Reaching a target lattice parameter a in FeCu2Sn (Amm2) by adjusting the pressure

This section asks what pressure brings the lattice parameter a of FeCu2Sn (Amm2) to 4.3330 Å. A tolerance of 0.0040 Å applies, and the calculations use SevenNet-0 in SevenNet 0.13.0. Runs can be carried out at 0, 2, 4 and 6 GPa, and at no other setting.

At 0 GPa, the first calculation gives 4.4076 Å.

So far the value is too high. The relevant fact is that pressure usually shortens the lattice parameters. Accordingly, 4 GPa is tried next. Its result is 4.3531 Å.

A linear estimate from the last two results points to about 5.5 GPa. The closest setting that can be used is 6 GPa. It yields 4.3305 Å.

This meets the target of 4.3330 Å within the tolerance. Three runs were needed in total.